**Finding the share of Ag replaced by Li at which AgI (wurtzite) has the desired lattice parameter c**

Runs with PBEsol in VASP were used to locate the share of Ag replaced by Li at which the lattice parameter c of AgI (wurtzite) equals 7.43 Å to within 0.01 Å. Calculations can only be done at 0, 16.7, 66.7, 83.3 and 100 %.

The first run, at 83.3 %, gives 7.31 Å.

That is too low, and one run does not show which way to go, so the second run is at 16.7 %. It gives 7.43 Å.

The value is acceptably close to 7.43 Å, so no further runs are needed.